## Which biaxial strain in the (0001) plane gives Ti2Nb2VN5 (R3m) the volume per atom we want?

For Ti2Nb2VN5 (R3m), which biaxial strain in the (0001) plane gives a volume per atom of 9.59 Å³, within 0.01 Å³? I find out by running LDA calculations in VASP. For this exercise, runs are possible at 0, +0.5, +1 and +1.5 % only.

At 0 %, the first result is 9.44 Å³.
The current result is too low. I use the fact that stretching a crystal usually gives it more volume to choose the side, and run +0.5 %. The result is 9.49 Å³.
According to a linear estimate from the last two runs, about +1.50 % should hit the target. The nearest available choice is +1.5 %. It yields 9.59 Å³.
That is within the tolerance, which ends the search.